WC calculations in GPAW 26.7.0, done one candidate at a time, are used to find which of 14 crystals that contain cadmium has a minimum direct gap within 0.1 eV of 1.9 eV.

The following table collects the formation energy of the candidates, as obtained in earlier calculations.

\begin{tabular}{lrr}
\hline
candidate & structure & formation energy (eV/atom) \\
\hline
ZnCdSe2 & P3m1 & -0.59 \\
MgCdSeS & P3m1 & -0.95 \\
Be3CdSe3S & R3m & -0.73 \\
ZnCdHgTe3 & Imm2 & -0.30 \\
CdPbSe2 & Pmn2\_1 & -0.46 \\
BeCd2HgTe4 & Pmm2 & -0.29 \\
MgZnCdS3 & P3m1 & -0.94 \\
MgCdS2 & P3m1 & -1.04 \\
CdSnSe2 & P-4m2 & -0.29 \\
ZnCdSe2 & P-4m2 & -0.61 \\
CdPbSe2 & P-4m2 & -0.37 \\
Zn3CdSe3S & R3m & -0.66 \\
CdCuAgSiSe4 & I-4 & -0.33 \\
Cd3HgSe2S2 & P3m1 & -0.49 \\
\hline
\end{tabular}

Earlier results for crystals that contain cadmium show that those with a higher formation energy mostly have a smaller minimum direct gap, and we use this to guide the choice.

CdCuAgSiSe4 is the first candidate. Its result is 0.2 eV.

The result lies below the target, so we pick MgCdSeS, whose formation energy of −0.95 eV/atom is lower. Its result is 1.6 eV.

Because the last result is too low, the next choice is MgCdS2, a crystal with a lower formation energy (−1.04 eV/atom). It gives 1.9 eV.

The result is within the tolerance, so this is the crystal we were looking for.